Among 12 crystals of space group P4_2/mnm, one with a formation energy of -0.979 eV/atom to within 0.100 eV/atom is sought. Candidates are calculated one after another, using PBE in VASP.

The table below lists the mean nearest-neighbour distance of each candidate, taken from earlier calculations.

```
candidate  mean nearest-neighbour distance (Å)
Nb2ZnSe6                                2.5601
In3Co                                   2.6255
PbO2                                    2.2084
MgBi2O6                                 2.1116
Cs3PtO2                                 2.4913
Al3Co                                   2.3625
ZnBi2O6                                 2.1203
BeO                                     1.6276
MoO2                                    2.0134
In3Ru                                   2.6961
Nb2CdSe6                                2.5473
Ta2VO6                                  2.0111
```

The selection relies on a trend seen in earlier results for crystals of space group P4_2/mnm: a larger mean nearest-neighbour distance mostly accompanies a higher formation energy. For the first candidate, Al3Co, the formation energy comes out as -0.398 eV/atom. The result is too high. The next candidate therefore has a smaller mean nearest-neighbour distance: ZnBi2O6, at 2.1203 Å, which gives -0.928 eV/atom. With this result the target of -0.979 eV/atom is met within the tolerance, and the search among the crystals ends here.